Which of 10 crystals of four elements has an effective electron mass of 0.238 mₑ, within 0.010 mₑ? To answer this, the candidates are calculated one at a time with PBEsol in GPAW 26.7.0. The table below lists the band gap of each candidate. These values come from earlier calculations.

```json
[
  {"candidate": "YInPb2Se5", "structure": "Cmc2_1", "band gap (eV)": 1.238},
  {"candidate": "Ca8Bi4SO", "structure": "Cmmm", "band gap (eV)": 0.806},
  {"candidate": "LiAuH2S2", "structure": "Pm", "band gap (eV)": 0.714},
  {"candidate": "BaHfSb2O8", "structure": "P-3m1", "band gap (eV)": 2.531},
  {"candidate": "Cs2InBiF6", "structure": "Fm-3m", "band gap (eV)": 1.829},
  {"candidate": "Zn2AlCuTe4", "structure": "Aem2", "band gap (eV)": 0.927},
  {"candidate": "YSc2InN4", "structure": "I4/mmm", "band gap (eV)": 0.596},
  {"candidate": "RbLaSn2O6", "structure": "I-42m", "band gap (eV)": 1.578},
  {"candidate": "ZnCu2GeS4", "structure": "I-42m", "band gap (eV)": 0.385},
  {"candidate": "SrLi3GaTe4", "structure": "P-43m", "band gap (eV)": 0.809}
]
```

Among crystals of four elements, the band gap and the effective electron mass mostly rise together. So a larger band gap points to a larger effective electron mass. This guides the next choice. The search begins with Cs2InBiF6, which gives 0.409 mₑ. This lies above the target. A crystal with a smaller band gap is tried next: Ca8Bi4SO, at 0.806 eV. The result is 0.237 mₑ. The value is close enough to 0.238 mₑ. This crystal is therefore the answer.